Using PBE+D3(BJ) in VASP, we look for the pressure at which GaIn3Se2S2 (P3m1) reaches a minimum optical phonon frequency of 35.1 cm⁻¹, allowing a deviation of 1.0 cm⁻¹. The calculations can only be run at the following settings: 0, 1.5, 3 and 6 GPa.

The first run, at 0 GPa, gives 16.2 cm⁻¹. Since the first run, made at the end of the range, gave a value that was too low, every setting that could raise it lies on the same side. We take 3 GPa next and find 29.5 cm⁻¹. The change was in the right direction, yet too small. Going further, to 6 GPa, gives 35.7 cm⁻¹. This is within the tolerance of the target, so the search ends here. Interpolating between the calculated points gives about 5.71 GPa as the setting for exactly 35.1 cm⁻¹.